# Tuning the volume per atom of GaIn2Sb2As (Imm2) by varying the strain along [010] under uniaxial stress

I wanted to know at which strain along [010] under uniaxial stress the volume per atom of GaIn2Sb2As (Imm2) would come to 31.92 Å³, within 0.02 Å³. This was worked out with PBE calculations in GPAW. Runs were possible only at the settings 0, +0.75, +1.5 and +2.25 %, so the calculations were limited to these values.

The search began at 0 %, with a result of 31.69 Å³. At this point the value was too low. From physics, stretching a crystal usually gives it more volume. Following this, +1.5 % was run next and gave 31.92 Å³. This met the target of 31.92 Å³ within the tolerance, so the search was complete.